## CsAu (CsCl type): determination of the pressure that yields a specified minimum direct gap

At which pressure does CsAu (CsCl type) attain a minimum direct gap of 0.794 eV, within 0.030 eV? The question was addressed by a series of mBJ calculations in VASP. All structures were relaxed beforehand with PBEsol, and these geometries were kept for the present calculations. Only the settings 0, 1.5, 3 and 4.5 GPa can be used for the runs.

The search was started at 0 GPa, where a value of 1.272 eV was obtained. A value that was too high was obtained with the first run, which used an extreme setting. Settings on one side only are left to be tried. 1.5 GPa was run next and yielded 0.995 eV. A straight line through the last two runs reaches the target at about 2.6 GPa. The nearest available setting, 3 GPa, gave 0.781 eV. The target of 0.794 eV is thereby met within the tolerance, and the search was stopped.

The runs are summarised below in chronological order.

```
pressure (GPa)  minimum direct gap (eV)
0                                 1.272
1.5                               0.995
3                                 0.781
```